Here we have 12 crystals of space group I-4m2, and we want the one whose elastic constant C44 is 90.18 GPa, within 3.00 GPa. We'll compute elastic constant C44 candidate by candidate with PBEsol in VASP 6.6.1.

Here is the volume per atom of each candidate, from earlier calculations:

| candidate | volume per atom (Å³) |
|---|---|
| Al2GaAs3 | 22.9 |
| Al2GaN3 | 10.8 |
| Al2InAsP2 | 22.8 |
| Al2In3P5 | 23.3 |
| ScNbSiGeO8 | 10.8 |
| Si5Ge | 20.4 |
| AlB2SbP2 | 16.5 |
| Zn3Hg2Te5 | 30.5 |
| Al2Ga2InAs5 | 23.8 |
| HfPdRuSi2 | 15.1 |
| ZnCd2Te2S | 28.8 |
| Al2GaP3 | 20.4 |

Here's a helpful pattern: among crystals of space group I-4m2, the volume per atom and the elastic constant C44 tend to move in opposite directions. A larger volume per atom mostly means a lower elastic constant C44.

1. We start with ZnCd2Te2S, and its elastic constant C44 comes out at 24.39 GPa.
2. Since the result is below the target, we pick AlB2SbP2 with its smaller volume per atom of 16.5 Å³. That gives 90.75 GPa.

So this is the crystal we were looking for.